What we set out to find was the pressure that brought the mean nearest-neighbour distance of Ta2NbRu3 (P4/mmm) to 2.674 Å within 0.002 Å, using PET-OMAD-S calculations in UPET. Only the settings 0, 5, 10 and 20 GPa are admissible for the calculations.

The first run, at 0 GPa, gave 2.683 Å.

At this point the value was too high. We knew that pressure usually brings the atoms closer together, so we moved to 10 GPa, which gave 2.664 Å.

A straight line through the last two runs reached the target at about 4.7 GPa. The nearest setting available was 5 GPa, and it gave 2.674 Å.

With 2.674 Å at 5 GPa, the target was met. That took three runs in total.

All of the runs from above are collected in the table below, first to last.

| pressure (GPa) | mean nearest-neighbour distance (Å) |
|---|---|
| 0 | 2.683 |
| 10 | 2.664 |
| 5 | 2.674 |